# The effective hole mass of single layers: selecting a candidate with a desired value

The search covers 10 single layers, of which one with an effective hole mass of 3.07 mₑ, to within 0.10 mₑ, is required. Each candidate is calculated individually with PBEsol in VASP.

The candidates, together with their band gaps from earlier calculations, are listed below.

| candidate | band gap (eV) |
|---|---|
| Zr2HfSnO8 | 2.738 |
| Sn3Se5S | 0.831 |
| ZnSiCl6 | 3.851 |
| Ta2BiPS4O4 | 2.295 |
| CrMoO6 | 1.141 |
| Zn3SiPb2Cl18 | 1.523 |
| PbIBr | 2.629 |
| PdSe2 | 1.415 |
| ZrSn2SeS5 | 0.738 |
| ZnCdF4 | 3.864 |

For single layers, earlier results suggest that a larger band gap usually accompanies a larger effective hole mass, and the candidates are chosen with this in mind.

The first calculation, for ZnSiCl6, gives an effective hole mass of 1.83 mₑ. Being too low, this value points to a crystal with a larger band gap. ZnCdF4, with 3.864 eV, is calculated next and gives 3.12 mₑ. This crystal thus satisfies the criterion, and the search ends here.